Among 12 crystals of two elements, a crystal with a Debye temperature of 115 K, within 10 K, is sought. Candidates are calculated one after the other with PET-MAD-S 1.6 in UPET.

The mean atomic mass of each candidate is already known and is listed below.

```
candidate,structure,mean atomic mass (u)
SnP,rock salt,74.84
TiO2,I4_1/amd,26.62
Mg3Sn,Cu3Au type,47.91
Ga2Ru,P4/mmm,80.17
LaAg,CsCl type,123.39
ReO3,ReO3 type,58.55
AlRe3,Fm-3m,146.40
MgTe,rock salt,75.95
Hf3Ru2,P6_3/m,147.52
AlAg,P-6m2,67.43
YSi2,P6/mmm,48.36
ScTi5,P-62m,47.38
```

Earlier results for crystals of two elements show that those with a higher mean atomic mass mostly have a lower Debye temperature. This trend is used to guide the choice of candidates. A first calculation was made for SnP, giving 315 K. That is too high, so the next candidate should have a higher mean atomic mass: LaAg, with a mean atomic mass of 123.39 u. It gives 118 K. This crystal is therefore taken to be the one sought, and the search is concluded after two runs.